Target shear modulus for Mg3ZnS4 (Pm-3m): search over share of S replaced by Se

At which share of S replaced by Se does the shear modulus of Mg3ZnS4 (Pm-3m) come to 48.11 GPa, within 0.60 GPa? Calculations with PBEsol in Quantum ESPRESSO are used to answer this. Calculations are available only at the following settings: 0, 25, 50, 75 and 100 %.

At 100 %, the first run yields 42.56 GPa.

The first run used the extreme setting at one end of the available range, and its value was already too low. Only settings on one side of it could therefore raise the value, and the next run used 75 %, which gave 45.73 GPa.

A straight line through the last two runs reaches the target at about 56 %. The nearest available setting is 50 %, which gives 48.32 GPa.

This is within the tolerance, and the search was stopped after three runs.